Screening crystals of three elements for a wanted effective hole mass

Using LDA in GPAW, we calculate the effective hole mass of 10 crystals of three elements one by one until one comes within 0.04 mₑ of 0.25 mₑ. The table below lists the band gap for each candidate, as found in earlier calculations.

```
candidate        band gap (eV)
TaVO5 (Pm)               0.744
AlGa3P4 (I-42m)          1.468
LiScBr4 (Cmmm)           1.923
ScInN2 (R-3m)            1.810
Al2SbP (P3m1)            0.337
LaLuO3 (P3m1)            3.997
MgZnSe2 (P3m1)           1.594
CsLiSe (P4/nmm)          2.147
GaInP2 (R3m)             0.689
BiBrO (P4/nmm)           1.997
```

The choice is guided by a trend seen in earlier results for crystals of three elements: the ones with a larger band gap mostly have a larger effective hole mass.

We start with MgZnSe2, which gives 0.33 mₑ.

That is too high, so we pick a crystal with a smaller band gap next: AlGa3P4, whose band gap is 1.468 eV. It gives 0.24 mₑ.

This is close enough to the target of 0.25 mₑ, so the search ends with this crystal after two runs.